In this search, the setting that changes is the pressure, and the goal is a volume per atom of 15.27 Å³ for Pt (fcc), within 0.04 Å³. All runs use PET-OMat-S in UPET. It helps to keep in mind that the calculations cover just 0, 3, 6 and 12 GPa, and nothing beyond these settings.

A first calculation at 0 GPa yields 15.63 Å³. It is known that pressure lowers the volume per atom. Because the result obtained so far is too high, the next run uses 6 GPa, and it yields 15.26 Å³.

This is close enough to the target of 15.27 Å³, so the search stops after two runs. Between the calculated points, the exact value of 15.27 Å³ would fall at roughly 5.84 GPa.